Among 14 films with (110) faces, one with an electron affinity of 4.647 eV to within 0.090 eV is sought. Candidates are calculated one after another, using MS2 in VASP 6.6.1. Before these calculations, all structures were relaxed with r2SCAN.

Earlier calculations give the following values of band gap for the candidates.

| candidate | crystal structure | film | band gap (eV) |
|---|---|---|---|
| YAsO4(110) | I4_1/amd | 5.0 Å | 4.031 |
| MgO(110) | zinc blende | 11.4 Å | 3.140 |
| InAgSe2(110) | I-42d | 13.1 Å | 1.054 |
| NbBiO4(110) | Cmc2_1 | 11.3 Å | 2.798 |
| Pb2SeS(110) | P4/mmm | 12.0 Å | 1.338 |
| HfSnS4(110) | Imma | 10.4 Å | 1.429 |
| InN(110) | zinc blende | 10.6 Å | 0.448 |
| SnS2(110) | I-42d | 7.8 Å | 2.058 |
| Na2Se(110) | antifluorite | 19.3 Å | 2.454 |
| Ta2O5(110) | C2/c | 9.1 Å | 3.213 |
| HgTe(110) | zinc blende | 9.2 Å | 0.783 |
| CaSe(110) | rock salt | 6.2 Å | 1.543 |
| InSb(110) | zinc blende | 9.2 Å | 0.832 |
| CdSe(110) | zinc blende | 11.0 Å | 1.528 |

Within films with (110) faces, earlier results associate a larger band gap mostly with a smaller electron affinity, which guides the choice.

1. The first calculation, for HfSnS4(110), gives 4.981 eV.
2. Since the value exceeds the target, the search moves to a larger band gap and takes SnS2(110) (2.058 eV). Its result is 4.684 eV.

The result agrees with the target of 4.647 eV within the tolerance, and this crystal is therefore the one that was sought.